### What strain along [110] under uniaxial stress gives CuS (P4_2/mmc) the transverse strain we want?

We want the strain along [110] under uniaxial stress at which CuS (P4_2/mmc) has a transverse strain of 0.666 %, to within 0.100 %, and we find it with PBEsol calculations in GPAW. The possible settings are -3, -1.5, +1.5 and +3 %. Runs at other values are not an option.

A first calculation at +1.5 % yields −0.746 %.
Physics gives a clear hint here, since a crystal that is stretched in one direction usually shrinks across it. As the value so far is too low, the next step is −3 %, which yields 1.433 %.
On a straight line through the last two points, the target sits at about −1.4 %. The closest setting available is −1.5 %, with a result of 0.727 %.
With this result inside the tolerance, the search is complete after three runs.